### Finding a crystal with a chosen band gap among crystals that contain tellurium

We search 12 crystals that contain tellurium for one with a band gap of 0.520 eV, allowing 0.080 eV either way. Each candidate is calculated on its own, with PBE+D3(BJ) in Quantum ESPRESSO 7.5. The crystal structures themselves come from an earlier relaxation with PBEsol, a separate method. The mean atomic mass is already known for every candidate. Here it is:

| candidate | mean atomic mass (u) |
|---|---|
| MgCdTe2 (I-42d) | 97.98 |
| KNaTe (half-Heusler) | 63.23 |
| Cd4TeSeS2 (Cm) | 90.04 |
| Mg3CdTe3Se (Pmm2) | 80.89 |
| Mg4TeSeS2 (R3m) | 45.99 |
| HgCdTe2 (R3m) | 142.05 |
| GeSb2Te2Se2 (R-3m) | 104.18 |
| LiBTeSe (Pmm2) | 56.08 |
| MgZnCd2Te4 (P222_1) | 103.11 |
| ZnTe (P6_422) | 96.49 |
| Be4TeSe3 (P-43m) | 50.07 |
| CdHg4Te4Se (R3m) | 150.41 |

Earlier results tell us something useful about crystals that contain tellurium: when the mean atomic mass is higher, the band gap is mostly smaller. This guides which candidate we pick. Our first candidate, KNaTe, gives 2.123 eV. Since the result is too high, the next candidate should have a higher mean atomic mass. We take HgCdTe2 (142.05 u) and get 0.000 eV. We are below the target, which points to a lower mean atomic mass. The next candidate is GeSb2Te2Se2, with a mean atomic mass of 104.18 u, and it gives 0.000 eV. That is too low, so next we try a crystal with a lower mean atomic mass: Mg3CdTe3Se, whose mean atomic mass is 80.89 u. It gives 1.724 eV. If we draw a straight line through the last two results, the target falls at a mean atomic mass of about 97.16 u. The closest remaining candidate is ZnTe (96.49 u), which gives 0.517 eV. This crystal meets the target of 0.520 eV, so no more candidates need to be checked. In total the search took five runs.